We sought, among 8 crystals of two elements, a crystal with a density of 3.5 g/cm³ to within 0.1 g/cm³. Candidates were calculated one after another with PET-MAD-S 1.6 using UPET. The known values of the mean atomic mass for the candidates are given in the following table.

```
candidate  structure  mean atomic mass (u)
V2N             R-3m                  38.6
PtGe           P-3m1                 133.9
RbI        rock salt                 106.2
PdSi           I-4m2                  67.3
SnH2        fluorite                  40.2
SiSn3           Imm2                  96.1
AlN         P6_3/mmc                  20.5
NaF         P6_3/mmc                  21.0
```

For crystals of two elements, earlier results indicate that the density is mostly higher where the mean atomic mass is higher. The search made use of this relation.

The calculation for SiSn3, taken first, gives 5.1 g/cm³. The value lies above the target. The next candidate, PdSi, has a lower mean atomic mass of 67.3 u and gives 7.2 g/cm³. Contrary to the rule of thumb, the result for PdSi moved away from the target, indicating that the mean atomic mass is not the only factor. To lower the result, we selected a crystal with a lower mean atomic mass: AlN, at 20.5 u. Its calculation yields 3.5 g/cm³. As this value matches the target within the tolerance, the search ends with this crystal, after three runs in total.